**Finding a target shear modulus among crystals that contain manganese**

The aim was to find, among 15 crystals that contain manganese, one whose shear modulus is 94.70 GPa to within 3.00 GPa. I used SevenNet-l3i5 in SevenNet and calculated one candidate at a time. The following table shows, for every candidate, the mean nearest-neighbour distance known from earlier calculations.

| candidate | structure | mean nearest-neighbour distance (Å) |
|---|---|---|
| MnFeCo3Ni3 | P4mm | 2.46 |
| Zr3Mn3Ir3Si2Ge | Imm2 | 2.63 |
| MnCoNi6 | P4/mmm | 2.49 |
| Ba2MnCdO4 | P4/mmm | 2.25 |
| Hf2MnAs2 | Cm | 2.55 |
| Ba2TiMnO6 | P4/mmm | 2.17 |
| MnPtSb | half-Heusler | 2.70 |
| MnCrAs2 | P-3m1 | 2.52 |
| MnCoBi2Sb2 | Pm | 2.62 |
| LiMn4CuS8 | F-43m | 2.30 |
| Ba2HfMnO6 | P4/mmm | 2.19 |
| MnCr4FeB4 | P4/m | 2.05 |
| Mn3Ni3GeP2 | P-6 | 2.29 |
| LaMnZn2 | P4/mmm | 2.78 |
| MnCoNiPt | Pmm2 | 2.50 |

For crystals that contain manganese, earlier results indicate that a larger mean nearest-neighbour distance mostly goes with a smaller value of shear modulus, and I chose the candidates with this in mind.

My first calculation was for MnCr4FeB4. The result is 143.31 GPa. Too high, so I looked for a larger mean nearest-neighbour distance and took LiMn4CuS8 (2.30 Å). The result is 23.55 GPa. The linear estimate from the last two results is a mean nearest-neighbour distance of about 2.15 Å. Among the remaining crystals, Ba2TiMnO6 with 2.17 Å is nearest, and its result is 93.32 GPa. I therefore take this crystal as the answer to the search, after three runs in total.